Target: a mean nearest-neighbour distance of 2.2893 Å for ZrHf4N5 (Immm), with a tolerance of 0.0040 Å. The setting to vary is the share of N replaced by C, and the calculations use PET-MAD-S 1.6 in UPET. The settings available for the runs are 0, 20, 80 and 100 %, and no others.

We start at 100 % and get 2.3221 Å. The value from the first run, made at the extreme setting, is too high. With only one direction left, we take 80 % next. The result is 2.2905 Å. The value lies within the tolerance of the target, so no further runs are needed.